Here we search for the biaxial strain in the (001) plane that brings the density of Pb8SeS7 (P2/m) to 7.36 g/cm³ within 0.01 g/cm³, using MACE-MPA-0 in MACE 0.3.16. We can only run the calculation at the following settings: -1.5, -0.75, 0, +0.75 and +1.5 %.

We start at -1.5 % and obtain 7.47 g/cm³.

At this point the value is too high. Recall that stretching a crystal usually lowers its density. Following this, we move to 0 %, which gives 7.37 g/cm³.

This matches the target of 7.36 g/cm³ within the tolerance, so the search stops after two runs.